## Finding the thickness of a film with (010) faces that gives MgZnCdO3 (Cm) a chosen electron affinity

For MgZnCdO3 (Cm), which thickness of a film with (010) faces gives an electron affinity of 4.05 eV? Within 0.02 eV is close enough. Calculations with HSE06@PBE in GPAW will tell. The geometries come from an earlier relaxation with PBEsol. The available settings are 5, 6.6, 8.3 and 10 Å. No others can be run.

At 10 Å, the starting point, the value is 4.24 eV.

The first setting was the outermost one available. Its value was too high. So the remaining choices all lie on one side. We try 8.3 Å next and obtain 4.14 eV.

Right direction, too small a step. The next run is at 6.6 Å, further on, and gives 4.06 eV.

That is close enough to 4.05 eV. The search stops after three runs.